### Finding the pressure at which Ti2TaNbN4 (P2/m) reaches a target volume per atom

Which pressure gives Ti2TaNbN4 (P2/m) a volume per atom of 9.88 Å³, within 0.02 Å³? Runs with PBE in VASP are carried out until this is settled. Only the settings 0, 4, 8 and 12 GPa can be used in the calculations.

Starting at 12 GPa, the value comes out as 9.83 Å³.

It is known that pressure lowers the volume per atom. With the present value too low, the search therefore continues with 8 GPa, and the result is 9.95 Å³.

Since 8 GPa and 12 GPa are neighbouring settings whose results bracket the target of 9.88 Å³, and neither result is within the tolerance, no available setting satisfies the condition. The nearest result is 9.83 Å³, obtained with 12 GPa. By linear interpolation the target corresponds to about 10.3 GPa.